To find the thickness of a film with (010) faces that brings the density of states near the Fermi level of WMoSi4 (Cmmm) to 0.481 states/eV per atom (within 0.030 states/eV per atom), I ran a series of PBEsol calculations with PySCF. Before these calculations, the structures had been relaxed with a different method, PBE. The settings available are 3.9, 7.9, 11.8 and 15.8 Å. No other values can be run.

A first calculation at 15.8 Å comes out at 0.327 states/eV per atom. The first run already used the setting at the end of the range, and the value came out too low. That leaves only the settings on one side to try, so the next run was 7.9 Å. It gave 0.492 states/eV per atom. That meets the target within the tolerance, and the search ends here.